Searching crystals with the cubic perovskite structure for a target band gap

Which of 10 crystals with the cubic perovskite structure has a band gap of 3.44 eV, within 0.30 eV? We calculate the band gap for one candidate at a time with WC in Elk. All structures had been relaxed beforehand with PBE.

The following table gives the known mean atomic mass for each candidate.

| candidate | mean atomic mass (u) |
|---|---|
| RbMgF3 | 33.35 |
| CsPbBr3 | 115.96 |
| BaTaO3 | 73.26 |
| RbCaF3 | 36.51 |
| CaTaO3 | 53.80 |
| KZnF3 | 32.29 |
| SrTaO3 | 63.31 |
| KCdF3 | 41.70 |
| YAlO3 | 32.78 |
| TaPbO3 | 87.23 |

Earlier results for crystals with the cubic perovskite structure show that those with a higher mean atomic mass mostly have a smaller band gap. This guides the choice of the next candidate. For SrTaO3, the first candidate, the calculation gives 0.00 eV. The value is too low. KZnF3, with a lower mean atomic mass of 32.29 u, comes next and gives 3.59 eV. With this result the target of 3.44 eV is met, and the search among the crystals is complete.